### Finding the biaxial strain in the (11-20) plane that gives MgPbSeS (R3m) a prescribed volume per atom

The volume per atom of MgPbSeS (R3m) is to be brought to 22.257 Å³, with a tolerance of 0.030 Å³, by varying the biaxial strain in the (11-20) plane. All values are obtained from LDA calculations in SIESTA 5.4.2. It is assumed that runs are possible at -2.4, -1.6, -0.8 and 0 % and at no other settings.

The search is begun at −0.8 %, where 22.478 Å³ is found.
It is known that stretching a crystal usually gives it more volume. With the current value too high, the setting is therefore moved to −1.6 %, and 22.274 Å³ is obtained.
This is within the tolerance, and the search is ended.